Using PBE+D3(BJ) in VASP, we calculate the formation energy of 10 crystals that contain sulfur one at a time until we find one at -0.5297 eV/atom, within 0.0200 eV/atom.

We start from the volume per atom of each candidate, which earlier calculations provide:

<table>
<tr><th>candidate</th><th>structure</th><th>volume per atom (Å³)</th></tr>
<tr><td>LiTlSO</td><td>P4/nmm</td><td>15.83</td></tr>
<tr><td>Al3GaTe2SeS</td><td>P3m1</td><td>26.45</td></tr>
<tr><td>Cd2HgTeS2</td><td>P3m1</td><td>28.29</td></tr>
<tr><td>Sb4Te4SeS</td><td>C2/m</td><td>29.15</td></tr>
<tr><td>GaInS2</td><td>P-6m2</td><td>23.82</td></tr>
<tr><td>Nb3SnSe2S6</td><td>Pm</td><td>20.45</td></tr>
<tr><td>In4SeS3</td><td>P1</td><td>23.89</td></tr>
<tr><td>SnS2</td><td>CdI2 type</td><td>22.52</td></tr>
<tr><td>GaInSeS</td><td>P6_3mc</td><td>25.29</td></tr>
<tr><td>Sb4Te4SeS</td><td>Pm</td><td>29.12</td></tr>
</table>

For crystals that contain sulfur, previous results suggest that the volume per atom and the formation energy tend to rise together: a larger volume per atom mostly means a higher formation energy. The search makes use of this.

For the first candidate, GaInS2, the result is -0.6298 eV/atom. Since the value is too low, we picked Al3GaTe2SeS, which has a larger volume per atom of 26.45 Å³. The result is -0.4842 eV/atom. A straight line through the last two results puts the target at a volume per atom of about 25.63 Å³. Of the remaining candidates, GaInSeS (25.29 Å³) comes nearest, and it gives -0.5341 eV/atom. That matches the target of -0.5297 eV/atom within the tolerance, and the search ends after three runs.